**Search among crystals of four elements for a set bulk modulus**

Among 14 crystals of four elements, we look for a bulk modulus of 196.89 GPa within 8.00 GPa, calculating one candidate after another with MACE-MPA-0+D3(BJ) in MACE.

Known values of the volume per atom, from earlier calculations, are as follows:

\begin{tabular}{lrr}
\hline
candidate & structure & volume per atom (Å³) \\
\hline
SiGe3Sn4O16 & Pmm2 & 10.8 \\
ScTa2InO8 & P2 & 12.0 \\
HfGe5N4O6 & Cm & 11.5 \\
Cs2Pb2BrCl5 & I4/mmm & 37.6 \\
AlGa3In2N6 & Cm & 12.5 \\
YScAl2N4 & R-3m & 10.4 \\
MgSc2SnO6 & P-6m2 & 12.1 \\
Al3Ga5In2N10 & Pm & 9.7 \\
ScGaIn2As4 & P3m1 & 27.3 \\
BaBrClO6 & Cc & 17.9 \\
MgZnCd2Se4 & Pc & 26.6 \\
LaTi2AgO6 & P4/mmm & 11.8 \\
LaTaPb2O6 & R-3 & 15.6 \\
Cs2BaPbCl6 & P4/mmm & 39.9 \\
\hline
\end{tabular}

The choice is guided by earlier results for crystals of four elements: where the volume per atom is larger, the bulk modulus is mostly lower. The calculation for Cs2BaPbCl6, the first candidate, yields a bulk modulus of 21.08 GPa. This is too low, so the next candidate has a smaller volume per atom: LaTaPb2O6, with 15.6 Å³. It gives 114.02 GPa. Since the value is below the target, we turn to Al3Ga5In2N10, with a smaller volume per atom of 9.7 Å³. It returns 223.98 GPa. A linear estimate from the last two results gives a volume per atom of about 11.2 Å³. The closest remaining candidate is HfGe5N4O6, at 11.5 Å³, which yields 153.85 GPa. Too low. The next choice is YScAl2N4, whose volume per atom of 10.4 Å³ is smaller, and its result is 224.06 GPa. The result exceeds the target. We move to a larger volume per atom and take SiGe3Sn4O16 (10.8 Å³), which yields 198.77 GPa. The result is close enough to 196.89 GPa, and this crystal completes the search.